Among 12 films with (010) faces that contain nitrogen, I looked for one with an ionisation energy of 5.51 eV within 0.10 eV, calculating the ionisation energy with PBE in VASP for one candidate at a time. Table 1 lists the mean nearest-neighbour distance of each candidate, taken from earlier calculations.

```
candidate,crystal structure,film,mean nearest-neighbour distance (Å)
Sc3InN4(010),P2_1/m,6.5 Å,2.098
YScN2(010),C2/m,8.3 Å,2.193
Si2GeN4(010),P2_1/m,4.5 Å,1.706
AlGa2N3(010),Imm2,9.5 Å,1.897
Sc2BiN3(010),Immm,4.8 Å,2.140
GeSnN2(010),Ima2,7.8 Å,1.924
YScInN3(010),–,"7 Å, Y at the surface",2.297
MgGeN2(010),Pna2_1,10.0 Å,1.892
Y2Sc3N5(010),Immm,4.7 Å,2.177
Sc3In2N5(010),Immm,9.2 Å,2.241
HfGeN2O(010),Cc,12.5 Å,1.827
La2YSc3In3N9(010),–,"7 Å, La at the surface",2.299
```

I chose candidates using a trend seen in earlier results for films with (010) faces that contain nitrogen: those with a larger mean nearest-neighbour distance mostly have a lower ionisation energy.

My first calculation was for La2YSc3In3N9(010), giving 3.33 eV.

The result lies below the target, which calls for a smaller mean nearest-neighbour distance. I took MgGeN2(010), at 1.892 Å, and its calculation gave 5.48 eV.

This matches the target of 5.51 eV within the tolerance, so the search ended here after two runs.